### Sn2SeS (Pmn2_1): finding the biaxial strain in the (010) plane that gives the wanted effective hole mass

This page records a search for the biaxial strain in the (010) plane that brings the effective hole mass of Sn2SeS (Pmn2_1) to 0.221 mₑ (tolerance 0.010 mₑ), using rev-vdW-DF2 in VASP. Runs are possible at -1.5, 0, +1.5 and +3 % and at no other settings.

First run: 0 %, result 0.252 mₑ. The value is above the target. To see which direction lowers it, I ran +1.5 % next and got 0.307 mₑ. A straight line through the last two runs reaches the target at about −0.8 %. The nearest setting available is −1.5 %, which gives 0.219 mₑ. That is within the tolerance, so the search ends here.